This search determines which of 10 crystals of space group Pm-3m reaches a density of 9.76 g/cm³ within 0.30 g/cm³. The density is obtained with PET-OMat-S in UPET 0.3.1, for one candidate per run. Known values of mean atomic mass for all candidates:

| candidate | mean atomic mass (u) |
|---|---|
| ScAl3N4 | 23 |
| Fe3HgC | 76 |
| HoY3N4 | 61 |
| Sc3AlGe | 47 |
| CdSn3Te4 | 122 |
| TlMo3N | 101 |
| Mg3CuO4 | 25 |
| MgIr3N | 123 |
| La4Bi3Sb | 163 |
| TiCr3N4 | 32 |

In earlier results for crystals of space group Pm-3m, crystals with a higher mean atomic mass mostly also had a higher density, and this is used to direct the search.

Candidate 1: TlMo3N. Calculated density: 11.39 g/cm³. Above target. Selecting a lower mean atomic mass: Fe3HgC, mean atomic mass 76 u, result 10.66 g/cm³. The two most recent results, on a straight line, reach the target at a mean atomic mass of approximately 45 u. Calculated next: Sc3AlGe (47 u), with 3.07 g/cm³. Joining the last two results by a straight line gives a mean atomic mass of about 73 u for the target. The closest candidate left is HoY3N4, at 61 u, which yields 6.90 g/cm³. Outcome: no match. Expected range of mean atomic mass, derived from the results so far and the search rule: 61 u to 76 u. Untried candidates within this range: none. Closest computed value: 10.66 g/cm³, for Fe3HgC. Runs performed: four runs.